## The minimum direct gap of crystals that contain aluminium: a screening study

The task is to find, among 10 crystals that contain aluminium, one with a minimum direct gap of 2.130 eV, within 0.090 eV. Candidates are calculated one after another with LDA in SIESTA. All calculations start from structures previously relaxed with r2SCAN. Each candidate is listed with its mean atomic mass, which is known beforehand.

```
candidate             mean atomic mass (u)
Al2In6AsP7 (P3m1)                    64.66
YAlInN3 (Imm2)                       45.45
Al3InP4 (P-4m2)                      39.96
Al3InSe6 (Cm)                        66.96
ScAlO3 (Cm)                          23.99
Cs2NaAlF6 (Fm-3m)                    42.98
Al6As5P (P3m1)                       47.29
Al4CdAs4Te (R3m)                     64.76
GaAl3N4 (Pmm2)                       25.84
Zn4AlInO7 (P6_3/mmc)                 39.64
```

Among crystals that contain aluminium, a higher mean atomic mass has mostly gone with a smaller minimum direct gap in earlier results. This guides which candidate to try next.

We start with YAlInN3, which gives 1.292 eV. Because the last result is too low, the next choice is Zn4AlInO7, a crystal with a lower mean atomic mass (39.64 u). It gives 1.437 eV. Since the result is below the target, the next candidate should have a lower mean atomic mass. We choose GaAl3N4 (25.84 u), which gives 2.634 eV. After three runs, we stop the search without having found the crystal we were looking for. The rule we followed, together with the values obtained so far, places the wanted mean atomic mass between 25.84 u and 39.64 u. No candidate left on the list lies in that interval. The nearest value we obtained was 2.634 eV, for GaAl3N4.